# Search among crystals that contain sulfur for a target elastic constant C12

The elastic constant C12 was to come to 39 GPa, within 3 GPa, for one of 10 crystals that contain sulfur. The candidates were calculated singly with SevenNet-0 in SevenNet.

The candidates, with their volume per atom from earlier calculations, were as follows.

\begin{tabular}{lr}
\hline
candidate & volume per atom (Å³) \\
\hline
Zn6SeSO4 (P-3m1) & 12.29 \\
Sr2CrHgS4 (P4/mmm) & 27.51 \\
CdHgTeS (R3m) & 31.41 \\
Mg3HgSeS3 (P3m1) & 24.85 \\
Zr2SN (R-3m) & 15.35 \\
Cs2Ga2SO3 (R-3m) & 22.65 \\
MgZn5S6 (R3) & 20.73 \\
Ba3SiS (Pm-3m) & 40.70 \\
SmS (rock salt) & 22.77 \\
ZnAl2S4 (spinel) & 18.35 \\
\hline
\end{tabular}

Earlier results for crystals that contain sulfur showed that those with a larger volume per atom mostly had a lower elastic constant C12. This guided the choice of candidates.

The search began with CdHgTeS, which gave 29 GPa. The result was too low. Next came Sr2CrHgS4, with a smaller volume per atom of 27.51 Å³, which gave 38 GPa. This was the crystal that was sought, and the search stopped after two runs.